An effective hole mass of 0.281 mₑ, within 0.003 mₑ, is sought among 10 crystals that contain tellurium. For this purpose, the candidates are calculated individually with VASP 6.6.1 at the PBEsol+U level. The candidates are listed below together with their band gap, taken from earlier calculations.

| candidate | band gap (eV) |
|---|---|
| MgZnAlCuTe4 (I-4) | 1.64 |
| Mg2ZnHgTe2S2 (Fmm2) | 0.95 |
| Mg2ZnHgTe4 (I-42m) | 1.06 |
| MgMnTeSe (Pmm2) | 1.20 |
| Zn2AlCuTe4 (I-42m) | 1.54 |
| Mg2ZnCdTe4 (P3m1) | 1.17 |
| Mg2ZnHgTe3S (Cm) | 1.02 |
| Mg2AlCuTe4 (I-42m) | 1.70 |
| Zn2TeSe (P3m1) | 0.80 |
| Mg2ZnHgTeS3 (Cm) | 1.34 |

Earlier results for crystals that contain tellurium show that those with a larger band gap mostly have a larger effective hole mass. This was used to guide the choice of candidates.

Starting with Zn2AlCuTe4, a value of 0.293 mₑ is obtained. With the result above the target, Mg2ZnHgTeS3 is selected next for its smaller band gap of 1.34 eV. This yields 0.373 mₑ. The result for Mg2ZnHgTeS3 departs from the target despite the rule of thumb. Since the band gap is evidently not all that matters, the search is continued with the remaining candidates. Since the value is too high, the search moves to a smaller band gap. For Zn2TeSe, with 0.80 eV, 0.272 mₑ is obtained. A straight line through the last two results places the target at a band gap of about 0.85 eV. Of the remaining candidates, Mg2ZnHgTe2S2 (0.95 eV) comes closest and gives 0.283 mₑ. As this value lies within the tolerance of the target, the search among the crystals was concluded with this candidate.